### Finding the right biaxial strain in the (0001) plane for the elastic constant C11 of GaBSbP (P3m1)

The question was at which biaxial strain in the (0001) plane the elastic constant C11 of GaBSbP (P3m1) reaches 174.1 GPa, to within 3.0 GPa. I've tried to answer it with PBEsol calculations in Quantum ESPRESSO 7.5. The set-up only allows runs at 0, +1.5, +3 and +4.5 %, so I can't check any intermediate values.

Starting at 0 %, I obtained 193.3 GPa. The first run used a setting at one end of the range, and its result was too high. That leaves only the settings on one side, so I tried +1.5 % next, which gave 174.8 GPa. That falls within the tolerance, so no further runs were needed.